## Matching a wanted minimum direct gap within crystals of space group Cm

This search looks among 13 crystals of space group Cm for one whose minimum direct gap equals 2.24 eV, within 0.08 eV. Candidates are calculated one after the other with PBE in GPAW 26.7.0. Previous calculations have determined the formation energy of each candidate. These values are collected in the table below.

```
candidate    formation energy (eV/atom)
Al4GaSb5                        -0.1759
HfIn2GeO7                       -2.0321
Ti2SnPb3O9                      -1.9839
CdSn3O4                         -1.0653
Ge2SnS3                         -0.2999
Zn5Cd3Se3S5                     -0.7040
Y2Sc3InN6                       -1.4219
Si5Ge6Sn                         0.0532
Al4InAs2P3                      -0.5010
GeSnSe2                         -0.3219
Al4As3F3                        -1.5237
Al5InP6                         -0.5596
Al4SbAs3                        -0.3859
```

Earlier results for crystals of space group Cm show that those with a higher formation energy mostly have a smaller minimum direct gap. The next candidate is chosen with this in mind.

The first calculation is for Al4InAs2P3. Its minimum direct gap comes out as 1.44 eV.

Because the value is too low, the search turns to Y2Sc3InN6, which has a lower formation energy (-1.4219 eV/atom). The calculation gives 0.66 eV.

The result for Y2Sc3InN6 moved away from the target, against the rule of thumb, so the formation energy is not all that decides the outcome. The search continues. Because the value is too low, the search turns to Ti2SnPb3O9, which has a lower formation energy (-1.9839 eV/atom). The calculation gives 2.19 eV.

This value matches 2.24 eV within the tolerance, so this crystal is the one that was looked for.